Among 15 crystals of space group P4/mmm that contain ruthenium, which one has an elastic constant C13 of 137 GPa, within 3 GPa? We calculate the elastic constant C13 one candidate at a time with r2SCAN in the unnamed plane-wave code.

Earlier calculations provide the formation energy for all of the candidates, collected in this table:

```json
[
  {"candidate": "Nb2CuRu", "formation energy (eV/atom)": -0.04},
  {"candidate": "TaNb2Ru3", "formation energy (eV/atom)": -0.29},
  {"candidate": "Ba2TiRuO6", "formation energy (eV/atom)": -2.71},
  {"candidate": "CoRuSi4", "formation energy (eV/atom)": -0.35},
  {"candidate": "Ru2SiGe", "formation energy (eV/atom)": -0.41},
  {"candidate": "TiTa3Ru2", "formation energy (eV/atom)": -0.32},
  {"candidate": "Cu2RuMo", "formation energy (eV/atom)": 0.29},
  {"candidate": "AgRu3", "formation energy (eV/atom)": 0.38},
  {"candidate": "Al2NiRu", "formation energy (eV/atom)": -0.74},
  {"candidate": "Ta3Ru2W", "formation energy (eV/atom)": -0.33},
  {"candidate": "Ti2CuRu", "formation energy (eV/atom)": -0.44},
  {"candidate": "NiRuSi4", "formation energy (eV/atom)": -0.35},
  {"candidate": "Ta3GaRu2", "formation energy (eV/atom)": -0.27},
  {"candidate": "CoRuMo2", "formation energy (eV/atom)": 0.15},
  {"candidate": "Al6Cu3PtRu2", "formation energy (eV/atom)": -0.59}
]
```

We lean on earlier results for crystals of space group P4/mmm that contain ruthenium here, which show that those with a higher formation energy mostly also have a higher elastic constant C13.

First up is AgRu3, which gives 175 GPa.

The result is too high, so a crystal with a lower formation energy comes next: Ti2CuRu, with a formation energy of -0.44 eV/atom. It gives 137 GPa.

That settles it: this crystal is the one we were looking for.